### Search over biaxial strain in the (001) plane for a target band gap of GaInTeS (Pm)

Which biaxial strain in the (001) plane gives GaInTeS (Pm) a band gap of 1.286 eV, to within 0.010 eV? This is determined by calculations with HSE06@PBE in GPAW. The structures used here come from an earlier relaxation with PBE. The choice of setting is restricted to 0, +0.8, +1.6 and +2.4 %.

The first run, at +1.6 %, gives 1.371 eV.

Since one run cannot show the direction, and the value is above the target, the next run is at +0.8 %. It yields 1.489 eV.

The last two results, joined by a straight line, reach the target at about +2.18 %. At +2.4 %, the nearest available setting, the result is 1.292 eV.

That meets the target of 1.286 eV. Search complete.